## Finding the pressure that gives SiSn3O8 (Cmmm) its wanted band gap

For SiSn3O8 (Cmmm), we search for the pressure that yields a band gap of 2.8 eV within 0.1 eV, running HSE06 calculations in VASP 6.6.1. We take the geometries from an earlier relaxation with PBE. Runs are available at 0, 5, 10, 15 and 20 GPa and at no other settings.

Starting at 5 GPa, we find 3.1 eV. The first value is too high, but the way down is not yet clear. A run at 15 GPa gives 3.6 eV.

The two most recent runs define a straight line that meets the target at about -1.0 GPa. The run at 0 GPa, the nearest available setting, gives 2.8 eV. The value now falls within the tolerance, which ends the search after three runs.